# Choosing among crystals that contain cadmium to match a set mean nearest-neighbour distance

The aim is to find a crystal among 11 crystals that contain cadmium whose mean nearest-neighbour distance is 2.9441 Å, accurate to 0.0300 Å. Candidates are run one at a time with MACE-MPA-0 in MACE 0.3.16. We already have the mean atomic mass for all the candidates. It is given in the table below.

\begin{tabular}{lr}
\hline
candidate & mean atomic mass (u) \\
\hline
CdPb3S4 (Pm-3m) & 108 \\
Cd2SiSnO6 (R3) & 47 \\
Zn2CdHg2S5 (Imm2) & 80 \\
Mg5CdTe6 (Pm) & 83 \\
BaSrCd4As4 (P-3m1) & 97 \\
ZnCdSn2O6 (R3) & 51 \\
MgCd2HgS4 (Cm) & 72 \\
Zn4CdO5 (Cm) & 45 \\
Mn2ZnCdTe4 (Pm) & 100 \\
CdSn3S4 (Pm-3m) & 75 \\
In2CdSe4 (I-42m) & 94 \\
\hline
\end{tabular}

Earlier results for crystals that contain cadmium show that those with a higher mean atomic mass mostly have a larger mean nearest-neighbour distance, which guides the choice. For Mn2ZnCdTe4, the first candidate, the calculated mean nearest-neighbour distance is 2.7524 Å. Too low, then, so we look for a higher mean atomic mass and pick CdPb3S4 (108 u). The result is 2.9544 Å. This crystal is the one sought, which ends the search after two runs.